## Control of volume per atom in GeSnC14 (P-4m2) by pressure

The objective is a volume per atom of 7.66 Å³ for GeSnC14 (P-4m2), to within 0.02 Å³, by adjusting the pressure. Each run is a PBE calculation in VASP 6.6.1. Only the following settings can be evaluated: 0, 4, 8 and 16 GPa.

At 4 GPa, the initial run gives 7.57 Å³.

At this stage the result is too low. It is known that pressure lowers the volume per atom. The search therefore moves to 0 GPa, where the value is 7.67 Å³. This meets the tolerance, and the search is complete after two runs.